Finding the pressure at which GePb4C3 (P-4m2) reaches a target lattice parameter a

The question addressed here is which pressure brings the lattice parameter a of GePb4C3 (P-4m2) to 3.809 Å, to within 0.004 Å, and it is answered by a series of r2SCAN calculations with the unnamed plane-wave code. Runs are available at 0, 2, 4 and 6 GPa and at no other setting.

The first run, at 0 GPa, gives 3.871 Å. As the current result is too high and pressure usually shortens the lattice parameters, the search continues on the side this indicates, with 2 GPa. That run gives 3.839 Å. Fitting a straight line to the last two results suggests a setting of about 3.9 GPa. The run at 4 GPa, which is closest to this estimate, gives 3.811 Å. The result therefore agrees with the target of 3.809 Å within the tolerance, and no further runs are needed.